Which of 13 crystals of the NiAs type has a density of 5.224 g/cm³, within 0.200 g/cm³? The density is calculated with r2SCAN+rVV10 in VASP, one candidate at a time.

We already know the mean atomic mass of each candidate. The values are these:

\begin{tabular}{lr}
\hline
candidate & mean atomic mass (u) \\
\hline
SnS & 75.38 \\
ScS & 38.51 \\
SnSe & 98.84 \\
MgTe & 75.95 \\
ZnSe & 72.18 \\
BN & 12.41 \\
PtPb & 201.14 \\
PbS & 119.63 \\
HgTe & 164.09 \\
PbTe & 167.40 \\
TcN & 55.50 \\
SiGe & 50.36 \\
ZrN & 52.62 \\
\hline
\end{tabular}

For crystals of the NiAs type, earlier results show that mean atomic mass and density mostly rise together: a higher mean atomic mass usually means a higher density. The choice follows from this.

First, SnSe is calculated. The result is 6.079 g/cm³.

Since the value is too high, we choose SnS, whose mean atomic mass is lower, at 75.38 u. Its result is 5.124 g/cm³.

No further crystals need to be checked, since this one is within the tolerance of the target.